I look for a longitudinal speed of sound of 3.204 km/s, within 0.100 km/s, among 15 crystals that contain copper. Each candidate is calculated separately with PET-OMAD-S in UPET.

Each candidate with its known mean atomic mass:

| candidate | structure | mean atomic mass (u) |
|---|---|---|
| AlCu3Rh2O6 | C2/m | 43 |
| CdCu2SnTeSe3 | Ama2 | 90 |
| BaSrCu4O4 | I-4m2 | 54 |
| CuAgRu | I4mm | 91 |
| ScAl6Cu6 | Immm | 45 |
| Cu3PSe4 | P-43m | 67 |
| La2Cu2SnPb | P-6m2 | 122 |
| Cu2Pt | cubic Laves | 107 |
| HfCu | R-3m | 121 |
| ZrTaCu2 | P-6m2 | 100 |
| LiCu2AgTe2 | P-3m1 | 83 |
| Nb3Cu2TeS6 | Amm2 | 60 |
| Li2CuPS4 | I-4 | 30 |
| Al6Cu2Ag | P2/m | 44 |
| CuAgAu4Sn6 | R3 | 139 |

For crystals that contain copper, I know from earlier results that the longitudinal speed of sound is mostly lower when the mean atomic mass is higher. I pick candidates accordingly.

First candidate: Cu3PSe4. Result: 4.445 km/s.

The result is above the target, so the next pick has a higher mean atomic mass. That is Cu2Pt, with 107 u, and it gives 4.459 km/s.

Cu2Pt went the wrong way, contrary to the rule of thumb. The mean atomic mass does not decide everything. The search goes on. Since the value exceeds the target, the next candidate should have a higher mean atomic mass. This is CuAgAu4Sn6, at 139 u, which yields 3.264 km/s.

So this is the one, and I stop here.